## Searching over the thickness of a film with (001) faces for a wanted density of states near the Fermi level of ZrSi2 (Cmcm)

Our goal is a density of states near the Fermi level of 0.476 states/eV per atom for ZrSi2 (Cmcm), within 0.006 states/eV per atom, and the setting we can change is the thickness of a film with (001) faces. We find it by running r2SCAN calculations in VASP 6.6.1. The atomic positions and cell shapes come from an earlier relaxation with PBEsol. The settings available to us are limited to 3.7, 5.5, 7.3 and 9.1 Å, so the search has to stay within these values.

We begin at 5.5 Å. This first run gives 0.436 states/eV per atom. We are too low so far. A single run does not show which way to go, so a second run at 9.1 Å is needed. It gives 0.361 states/eV per atom. The value got worse, which means we went in the wrong direction. We next run at 3.7 Å, on the opposite side, and get 0.476 states/eV per atom. This is within the tolerance, so we stop. In total the search needed three runs.

It helps to see all the runs side by side, so they are summarized below in the order in which they were done.

| thickness (Å) | DOS within 0.2 eV of the Fermi level (states/eV per atom) |
|---|---|
| 5.5 | 0.436 |
| 9.1 | 0.361 |
| 3.7 | 0.476 |